The task is to find the share of P replaced by Se at which the maximum gap near the Fermi level of GaIn3P4 (Amm2) reaches 0.597 eV, within 0.030 eV. This is answered by calculations with r2SCAN in the unnamed code. Runs are possible at 0, 6.25, 12.5 and 25 %, and at no intermediate or other setting.

The search begins at 6.25 %, where the result is 0.828 eV. This value is too high. Since a single run does not show in which direction to move, a second run is made at 0 %. It gives 0.968 eV. Taking the last two runs and assuming a straight line, the target is expected near 16.6 %. The nearest possible setting is 12.5 %, and it gives 0.602 eV. The target is thus met within the tolerance, and the search concludes after three runs.

The runs described above are listed in the table below, in the order in which they were carried out.

```
share replaced (%),max. gap near the Fermi level (eV)
6.25,0.828
0,0.968
12.5,0.602
```